To find a crystal among 11 crystals that contain lutetium with a refractive index of 2.455 to within 0.020, sequential PBE calculations were carried out in VASP. The band gap of each candidate, known from earlier calculations, is listed below.

```
candidate,structure,band gap (eV)
LuF3,P-3m1,7.45
LuAlO3,R-3c,5.06
Lu2SO2,P-3m1,3.09
LuNbSi2O8,I-4m2,2.72
La3LuCl4O4,I4mm,4.18
CaLu2S4,spinel,2.68
LuNbSiGeO8,I-4m2,2.86
LuNbO4,P2_1,2.85
NaLuSeS,I4_1md,1.96
LaLu3Cl4O4,I4mm,4.33
LaLuGa2O6,P4/mmm,3.15
```

Among crystals that contain lutetium, a larger band gap had mostly gone with a lower refractive index in earlier results, and this was used to select the next candidate.

1. For LuNbSiGeO8, calculated first, the refractive index came out as 2.166.
2. As the result was too low, NaLuSeS followed, with a smaller band gap of 1.96 eV. It gave 2.469.

The result met the target of 2.455 within the tolerance, and this crystal was taken as the one sought.